Our search covers 12 crystals of space group P6_422. The target is a volume per atom of 7.52 Å³ with a tolerance of 0.90 Å³. Each step is one calculation with PBE in the unnamed code. We start from what is known. The following table lists the mean atomic mass of each candidate.

```
candidate  mean atomic mass (u)
Sn                          119
P                            31
Br                           80
As                           75
Ge                           73
Mg                           24
LiP2                         23
TaSi2                        79
NbSi2                        50
C                            12
B                            11
VSi2                         36
```

For crystals of space group P6_422, earlier results suggest a pattern. Where the mean atomic mass is higher, the volume per atom is mostly larger as well. We let this guide the search. We begin with Ge. Its volume per atom comes out as 21.70 Å³. Too high. To bring the value down, we move to a lower mean atomic mass. The next candidate is LiP2 with 23 u, and it gives 17.00 Å³. That is too high, so next we pick a crystal with a lower mean atomic mass: B, at 11 u. It gives 7.06 Å³. The result lies within the tolerance, so we have found the crystal we wanted after three runs.